# Which biaxial strain in the (001) plane gives FePd3 (Cu3Au type) the volume per atom I wanted

The question is at which biaxial strain in the (001) plane the volume per atom of FePd3 (Cu3Au type) reaches 14.67 Å³, within 0.03 Å³. I answered it with PBE calculations in VASP 6.6.1. I can only run the calculations at -2.4, -1.2, 0, +1.2 and +2.4 %, so the answer has to come from one of those settings.

At +1.2 % the first calculation gives 14.82 Å³. At this point the value is too high. Since stretching a crystal usually gives it more volume, I moved to -1.2 %, which gave 14.56 Å³.

A straight line through the last two runs reaches the target at about -0.2 %. The nearest setting I can use is 0 %, which gives 14.69 Å³. That meets the target within the tolerance, after three runs.